At which share of In replaced by Al does the density of In2AsP (Cm) reach 3.671 g/cm³, within 0.100 g/cm³? Calculations with r2SCAN in VASP answer this. We are restricted to the settings 0, 25, 62.5, 75 and 100 %, since these are the only ones for which calculations can be run.

We begin at 62.5 % and obtain 3.989 g/cm³. That lies above the target, but from one point we cannot yet tell the direction. A second run at 0 % gives 5.146 g/cm³.

A straight line through the last two runs reaches the target at about 80 %. The nearest setting available is 75 %, which gives 3.703 g/cm³. That is within the tolerance, and the search stops here.